### Tuning the density of RuB2 (Pmmn) by strain along [100] under uniaxial stress

Sought: the strain along [100] under uniaxial stress at which RuB2 (Pmmn) has a density of 7.68 g/cm³, within 0.01 g/cm³. Calculated with PBEsol in the unnamed code. Calculations can be run at -2.4, -1.6, -0.8 and 0 % only.

Starting at −0.8 % gives 7.72 g/cm³. The value so far is too high. Since stretching a crystal usually lowers its density, the next run uses 0 %, which gives 7.68 g/cm³. That is close enough to the target, so the search stops here.